# Picking a crystal by maximum zone-centre phonon frequency without LO shift from among crystals of two elements

The question here is which of 9 crystals of two elements has a maximum zone-centre phonon frequency without LO shift of 572 cm⁻¹, within 30 cm⁻¹. We calculate the maximum zone-centre phonon frequency without LO shift one candidate at a time with rev-vdW-DF2 in Quantum ESPRESSO. We start from what earlier calculations tell us about the mean nearest-neighbour distance of each candidate:

| candidate | structure | mean nearest-neighbour distance (Å) |
|---|---|---|
| HfS2 | CdI2 type | 2.5425 |
| BP | P6_3/mmc | 1.8559 |
| TiTe2 | CdI2 type | 2.7693 |
| GaP | Fmm2 | 2.2591 |
| InSe | R3m | 2.6707 |
| Si3H | P-3m1 | 1.9337 |
| GaN | P-6m2 | 1.8564 |
| BeBr2 | Ibam | 2.1990 |
| PbBr2 | Cmce | 3.0463 |

Among crystals of two elements, earlier results show that a larger mean nearest-neighbour distance mostly comes with a lower maximum zone-centre phonon frequency without LO shift. This guides which candidate we try next. We start with InSe, and its maximum zone-centre phonon frequency without LO shift comes out as 217 cm⁻¹. With the value below the target, GaP is tried next for its smaller mean nearest-neighbour distance of 2.2591 Å. The result is 428 cm⁻¹. A straight line through the last two results puts the target at a mean nearest-neighbour distance of about 1.9782 Å. Of the crystals left, Si3H comes closest with 1.9337 Å, and it gives 2124 cm⁻¹. A straight line through the two latest results crosses the target at a mean nearest-neighbour distance of about 2.2315 Å. So we pick BeBr2, with 2.1990 Å, and get 584 cm⁻¹. That matches the target of 572 cm⁻¹, and we can stop after four runs.